Matching a wanted band gap within crystals that contain gallium

To find which of 12 crystals that contain gallium reaches a band gap of 4.49 eV within 0.10 eV, the candidates are calculated in turn with PBE0@PBE in GPAW. The calculations start from structures that were relaxed earlier with PBEsol.

The candidates are listed below together with their mean atomic mass, which does not need to be calculated.

```
candidate           mean atomic mass (u)
Al5GaP6 (Pm)                          33
Ga3InO6 (R3)                          42
Ga2In2SiO8 (C2/m)                     40
MgGa2O4 (spinel)                      33
GaIn3O6 (R3)                          51
LiGaS2 (Pna2_1)                       35
SrZrGa2O6 (R32)                       41
Al2GaAs2P (P3m1)                      51
Al2Ga5InN8 (I-4m2)                    39
AlGaSbAs (R3m)                        73
LaYGa2O6 (P4/mmm)                     46
Al2Ga2SiO8 (C2/m)                     27
```

Previous results for crystals that contain gallium point to a common trend, in which candidates with a higher mean atomic mass mostly have a smaller band gap. This trend is used to pick the next candidate.

The search begins with MgGa2O4, which gives 5.79 eV.

Because the value is too high, the search turns to Ga3InO6, which has a higher mean atomic mass (42 u). The calculation gives 4.51 eV.

With this result inside the tolerance, the crystal is identified, and the workflow stops after two runs.